The volume per atom of Si2GeN4 (P2_1/m) as the share of Si replaced by Hf is varied

In this exercise we ask at which share of Si replaced by Hf the volume per atom of Si2GeN4 (P2_1/m) reaches 11.117 Å³, within 0.200 Å³. We answer the question with PBEsol calculations in VASP 6.6.1. For this task, the runs have been set up at 0, 25, 50, 75 and 100 % and at no other settings.

The first calculation, at 25 %, yields 12.057 Å³. Because the result is too high and a single run says nothing about the direction, we add a run at 0 %. The result is 11.075 Å³. That is close enough to the target of 11.117 Å³, and the search stops after two runs.